Choice of the biaxial strain in the (100) plane for a given mean nearest-neighbour distance of PtSi (Pnma)

At which biaxial strain in the (100) plane does the mean nearest-neighbour distance of PtSi (Pnma) reach 2.4417 Å, within 0.0006 Å? We answer this with PET-OMat-S calculations in UPET. The choice of setting is limited to 0, +1, +2 and +3 %.

A first calculation at 0 % yields 2.4290 Å. The value so far is too low. Since stretching a crystal usually moves its atoms apart, the next setting is +2 %. It gives 2.4326 Å.

The direction was right, the step too short. We continue to +3 % and get 2.4413 Å. This value is within the tolerance of the target. The search took three runs in total.